The task is to find the share of O replaced by H at which ZnO (zinc blende) has a maximum gap near the Fermi level of 1.30 eV, to within 0.07 eV. Calculations with PBEsol, performed in GPAW, provide the answer. The setup permits calculations at 0, 6.25, 12.5 and 25 %, and no other values can be chosen.

We begin at 12.5 % and obtain 1.56 eV.

The result exceeds the target. With only one run, the direction is not yet known, so 25 % is tried next, giving 2.01 eV.

A linear estimate from the last two runs places the target near 5.3 %. We therefore run at 6.25 %, the closest setting available, and obtain 1.25 eV.

The result falls within the tolerance, and the search stops after three runs.